Our task is to find the pressure at which WMoTe2Se2 (P3m1) has a mean nearest-neighbour distance of 2.585 Å, within 0.001 Å. We shall do this by running PBE+D3(BJ) calculations in VASP. You cannot pick any setting you like, though. A run can be carried out at 0, 1.5, 3 and 4.5 GPa only.

A first run at 0 GPa returns 2.600 Å. With the value currently too high, we can use the fact that pressure usually brings the atoms closer together. This points us to 3 GPa, which gives 2.587 Å. Since the last step did not go far enough, we carry on in the same direction to 4.5 GPa and obtain 2.581 Å. The settings 3 GPa and 4.5 GPa are neighbours, and the target of 2.585 Å lies between their results, but neither result is within the tolerance. The closest is 3 GPa, with 2.587 Å. A straight line between the two results would reach the target at about 3.5 GPa.

To sum up, the following table gathers the runs described so far, listed in the order in which they were done.

```
pressure (GPa)  mean nearest-neighbour distance (Å)
0                                             2.600
3                                             2.587
4.5                                           2.581
```